For TiNi (P2_1/m), the biaxial strain in the (010) plane is varied until the Fermi velocity comes within 0.030 ×10⁵ m/s of 2.211 ×10⁵ m/s, with each setting calculated in the unnamed plane-wave code at the r2SCAN level. Runs are possible at the following settings only: -4.5, -3, -1.5 and 0 %.

Starting at 0 %, the first result is 2.646 ×10⁵ m/s. The first run was made at the extreme setting of the range, and the value obtained there was too high. Only settings on one side remain, so -3 % is run next. It gives 2.225 ×10⁵ m/s. This result is accepted as within the tolerance, and the search is concluded.